**Searching crystals of space group R-3c for a chosen minimum direct gap**

We look for a crystal among 16 crystals of space group R-3c whose minimum direct gap is 1.543 eV, within 0.200 eV. The minimum direct gap is calculated with r2SCAN, using VASP 6.6.1, for one candidate after the other. We start from the volume per atom of each candidate, which earlier calculations have already provided:

| candidate | volume per atom (Å³) |
|---|---|
| Lu2Se3 | 27.1 |
| ScAlO3 | 9.4 |
| Al2O3 | 8.5 |
| TlPbBr3 | 38.0 |
| Sc2Se3 | 24.4 |
| LaAlO3 | 10.9 |
| KBe2BO3F2 | 11.6 |
| SrHfO3 | 13.6 |
| Ta4Ag2O11 | 12.2 |
| YAlO3 | 10.1 |
| LaCrSe3 | 23.5 |
| LaCrO3 | 11.7 |
| LaAlSe3 | 23.9 |
| ZnCS3 | 17.2 |
| Bi2O3 | 16.2 |
| AlF3 | 10.7 |

For crystals of space group R-3c, a larger volume per atom has mostly gone together with a smaller minimum direct gap in earlier results, and this helps us decide which candidate to try.

1. For LaCrO3, the first candidate, the calculated minimum direct gap is 2.418 eV.
2. The value lies above the target. We therefore choose a crystal with a larger volume per atom, namely SrHfO3 (13.6 Å³), which gives 4.793 eV.
3. The result for SrHfO3 moved away from the target, against the rule of thumb. So the volume per atom is not all that counts. The search goes on. Since the result is above the target, we look for a larger volume per atom. Sc2Se3, at 24.4 Å³, gives 1.560 eV.

The search ends here, as this crystal matches what we were looking for.